The question: which of 10 crystals of space group Cmcm that contain boron has a maximum zone-centre phonon frequency without LO shift of 700.5 cm⁻¹, within 20.0 cm⁻¹? We calculate the maximum zone-centre phonon frequency without LO shift with r2SCAN in the unnamed plane-wave code, one candidate at a time.

The mean atomic mass is already known for every candidate, as listed below.

| candidate | mean atomic mass (u) |
|---|---|
| NiB | 34.75 |
| NbB | 51.86 |
| TaB | 95.88 |
| CoB | 34.87 |
| CrB | 31.40 |
| RbBF4 | 28.71 |
| NaBF4 | 18.30 |
| AgBF4 | 32.45 |
| VB | 30.88 |
| MoB | 53.38 |

The choice is guided by earlier results for crystals of space group Cmcm that contain boron, in which those with a higher mean atomic mass mostly have a lower maximum zone-centre phonon frequency without LO shift.

Our first calculation, for NiB, gives 795.9 cm⁻¹.

Above the target, so we choose NbB, whose mean atomic mass of 51.86 u is higher, and obtain 604.3 cm⁻¹.

A linear estimate from the last two results points to a mean atomic mass of roughly 43.27 u. The closest remaining candidate is CoB, at 34.87 u, which gives 711.1 cm⁻¹.

This is the crystal we were looking for, found after three runs.